Share of Si replaced by Sn required for a target lattice parameter a in GeSiC2 (P-4m2)

This memo describes a search for the share of Si replaced by Sn at which GeSiC2 (P-4m2) has a lattice parameter a of 3.17 Å, within 0.01 Å. Each run is a calculation with PET-OMat-S in UPET. Calculations can be run only at the following settings: 0, 25, 50, 75 and 100 %.

The search begins at 75 %. The result is 3.36 Å. This is too high, and one run alone does not show which way to go, so a second run is made at 100 %. It gives 3.42 Å. The result moved away from the target. The next run therefore goes to the other side, at 50 %, and gives 3.31 Å. The last step went the right way but not far enough, so the next run is at 25 %, further on. It gives 3.24 Å. That step was in the right direction but too short. We go further, to 0 %, which gives 3.17 Å. That is within the accepted range of the target, so the search finishes here.

The following table gives each run in turn, in the same order as the calculations were done.

| share replaced (%) | a (Å) |
|---|---|
| 75 | 3.36 |
| 100 | 3.42 |
| 50 | 3.31 |
| 25 | 3.24 |
| 0 | 3.17 |